This section determines which biaxial strain in the (0001) plane brings the density of GaIn3Sb2P2 (R3m) to 5.04 g/cm³ within 0.01 g/cm³, using SG4 in VASP. Calculations are available only at 0, +1.2, +2.4 and +3.6 %.

Beginning at 0 %, the calculation returns 5.30 g/cm³.

So far the value is too high. It is known that stretching a crystal usually lowers its density. The next run accordingly used +2.4 % and obtained 5.13 g/cm³.

A straight line through the previous two results crosses the target at about +3.7 %. Taking the nearest available setting, +3.6 %, yields 5.04 g/cm³.

With this result inside the tolerance, the search is complete.